Question: which biaxial strain in the (110) plane brings the minimum direct gap of NaMnBi (P4/nmm) to 0.53 eV, within 0.01 eV? Method: vdW-DF-cx in SIESTA. Before these calculations, each structure had been relaxed with r2SCAN. Only -1.5, -0.75, 0, +0.75 and +1.5 % can be used as settings.

Starting at −1.5 % gives a value of 0.64 eV. The search began at the end of the range. That first value was too high. So the remaining settings all lie on one side. Next comes 0 %, which gives 0.56 eV.

A straight line through the last two runs reaches the target at about +0.56 %. The nearest available setting is +0.75 %. It gives 0.53 eV. This lies close enough to the target of 0.53 eV. The search stops after three runs.